## Picking a crystal from crystals that contain germanium by its Young's modulus

One of 9 crystals that contain germanium is wanted with a Young's modulus of 37 GPa, within 4 GPa. Candidates are calculated one at a time with PET-MAD-S 1.6, using UPET. Each candidate's volume per atom has been calculated before, and those values are collected below.

| candidate | volume per atom (Å³) |
|---|---|
| Ge7SnPb4 (P3m1) | 30.14 |
| Ti2GeSnC2 (P3m1) | 16.73 |
| Y5Si3Ge (P6_3/mcm) | 23.75 |
| Si3Ge (P3m1) | 20.77 |
| CsGeI2F (P4/mmm) | 33.21 |
| HfTiSi2Ge2 (C2) | 15.92 |
| GeS2 (P3_121) | 23.41 |
| Ge2Sn9C (P3m1) | 30.57 |
| TiSi2Ge4Sn (P-42m) | 24.16 |

Among crystals that contain germanium, the volume per atom and the Young's modulus tend to move in opposite directions in earlier results, so a larger volume per atom points to a lower Young's modulus. This helps decide where to look.

1. First in line is Ge2Sn9C, with a calculated Young's modulus of 49 GPa.
2. Being too high, the result points towards a larger volume per atom, so CsGeI2F is tried next. Its volume per atom is 33.21 Å³, and it yields 37 GPa.

The result sits close enough to the target to settle the matter, and the search ends with this crystal after two runs.